### Searching crystals of space group R3m that contain germanium for a target minimum direct gap

We search 11 crystals of space group R3m that contain germanium for one with a minimum direct gap of 1.314 eV, within 0.080 eV, and calculate each candidate in turn with PBE in SIESTA 5.4.2. A relaxation with PBEsol provides the crystal structures for these calculations. The following table gives the mean atomic mass, known in advance, for each candidate.

```
candidate   mean atomic mass (u)
SiGe                        50.4
ZrHf2GeO8                   54.1
GeTe                       100.1
GeSnTe2                    111.6
Si4Ge                       37.0
Si7Ge                       33.7
Ge4SnTe4Se                  99.9
Si3Ge                       39.2
Si13Ge                      31.3
MgTiAu2Ge2                 101.9
ZrGe2SnO6                   45.1
```

We choose candidates using a trend from earlier results for crystals of space group R3m that contain germanium: where the mean atomic mass is higher, the minimum direct gap is mostly smaller.

First comes SiGe, with a result of 0.806 eV.

The result is too low. Next comes Si13Ge, whose mean atomic mass is lower at 31.3 u, and it yields 1.423 eV.

Fitting a straight line to the last two results gives about 34.7 u for the mean atomic mass. The closest candidate left is Si7Ge (33.7 u), which yields 1.326 eV.

This crystal matches the target of 1.314 eV, and the search ends.